Calculations with EAM in LAMMPS 22 Jul 2025 are used to find out at which biaxial strain in the (010) plane the mean nearest-neighbour distance of Fe2NiPt (Pmm2) equals 2.4893 Å, to within 0.0020 Å. No run can be made at settings other than -1.5, -1, -0.5 and 0 %.

The first run, at 0 %, gives 2.5000 Å. Because stretching a crystal usually moves its atoms apart, and the value so far is too high, the workflow moves to -1 %. This run gives 2.4923 Å. A straight line through the last two runs reaches the target at about -1.39 %. The nearest available setting is -1.5 %, which gives 2.4847 Å. No available setting meets the tolerance. The neighbouring settings -1.5 % and -1 % give results on either side of 2.4893 Å, and of the two, -1 % comes closest with 2.4923 Å. Interpolating linearly between them places the target near -1.20 %.